# Crystals that contain indium: finding a crystal by its volume per atom

The question: which of 12 crystals that contain indium has a volume per atom of 10.07 Å³, within 0.60 Å³? The volume per atom is calculated with r2SCAN in the unnamed code, for one candidate at a time.

For each candidate we already have the mean atomic mass:

```
candidate    structure  mean atomic mass (u)
Sc3GaInN5         Imm2                    39
In3AsP2           P3m1                    80
Y3Sc2InN6         C2/m                    46
Ga2InSb3          Imm2                   103
TaInS2        P6_3/mmc                    90
AlIn5Sb4N2          Pm                    93
Zr3HfIn6Au6      I-42m                   145
AlGaIn2P4           Cm                    56
AlInSe2           Pmmm                    75
InNi2Ag          F-43m                    85
Mg3InC           Pm-3m                    40
AlInO3          I4/mcm                    38
```

In crystals that contain indium, mean atomic mass and volume per atom mostly move together. Those with a higher mean atomic mass tend to have a larger volume per atom. We choose with this in mind.

Start with Y3Sc2InN6. The calculated volume per atom is 13.30 Å³.

A lower mean atomic mass should bring the value down. So we try Sc3GaInN5, at 39 u. The result is 11.27 Å³.

The result is above the target. We move to AlInO3, with a lower mean atomic mass of 38 u. Its result is 9.87 Å³.

AlInO3 gives 9.87 Å³, which meets the target of 10.07 Å³. That took three runs.